The aim was a maximum zone-centre phonon frequency without LO shift of 335.1 cm⁻¹ for AlGa2As3 (P3m1), within 1.0 cm⁻¹, by adjusting the biaxial strain in the (10-10) plane. All runs were GFN1-xTB calculations in tblite 0.8.0. I should mention that I'm limited to -2.4, -1.6, -0.8 and 0 %, and runs at any other setting aren't possible.

At -1.6 %, the starting point, the result was 341.4 cm⁻¹. That is above the target. To see which way the value moves, a second run was needed, and at -0.8 % it gave 334.7 cm⁻¹.

That falls within the tolerance, so no further runs were needed. Exactly 335.1 cm⁻¹ would, by interpolation between the runs, correspond to about -0.848 %.